**The change in volume per atom of Ta2Al (P4_2/mnm) as the pressure is varied**

At which pressure does the change in volume per atom of Ta2Al (P4_2/mnm) come to −5.2 %, within 0.2 %? We answered this with PET-OMAD-S calculations in UPET 0.3.1. Only 2.5, 5, 7.5 and 10 GPa are available as settings for the runs.

A first calculation at 5 GPa yields −2.8 %.

This is too high. To find the direction, we made a second run at 10 GPa, which gives −5.2 %. The result is close enough to −5.2 %, so no further runs were needed.